## Sr2TaSnO6 (P4/mmm): pressure required for a given lattice parameter a

At which pressure does the lattice parameter a of Sr2TaSnO6 (P4/mmm) come to 4.132 Å, within 0.002 Å? This is determined by calculations with PBE in SIESTA. No settings other than 0, 1.5, 3 and 4.5 GPa can be run.

The first run, at 0 GPa, gives 4.146 Å.

Status: the value is too high. It is known that pressure usually shortens the lattice parameters. Setting 1.5 GPa lies on the side this indicates, and its result is 4.132 Å.

The search ends here, since the result is close enough to the target. Total: two runs.